At what biaxial strain in the (0001) plane does the density of SrRu2O6 (P-31m) reach 5.569 g/cm³, to within 0.005 g/cm³? We answer this with calculations using LDA in the unnamed plane-wave code. We are restricted to the settings -4.5, -3, -1.5 and 0 %, and no other runs can be performed.

A first calculation at -1.5 % yields 5.534 g/cm³. So far the value is too low. Since stretching a crystal usually lowers its density, the next setting should lie on the side that corrects this, and we therefore try -4.5 %, which gives 5.600 g/cm³. A linear estimate from the last two points puts the target at roughly -3.1 %, so the next run is at -3 %, the nearest setting we can use. It yields 5.567 g/cm³. This is within the tolerance of the target, so the search ends here.